At which biaxial strain in the (001) plane does TaW2 (Fmmm) reach a strain normal to the plane of 2.27 %, within 0.20 %? We answer this with PBE calculations in the unnamed code. The available settings are -2.4, -1.2, +1.2 and +2.4 %, and runs are limited to these.

The first run, at -1.2 %, gives 1.13 %. So far the result is too low. Given that a crystal that is stretched in a plane usually gets thinner across it, -2.4 % is the natural next step, and it gives 2.33 %. This lies within the tolerance of the target, so the search ends after two runs.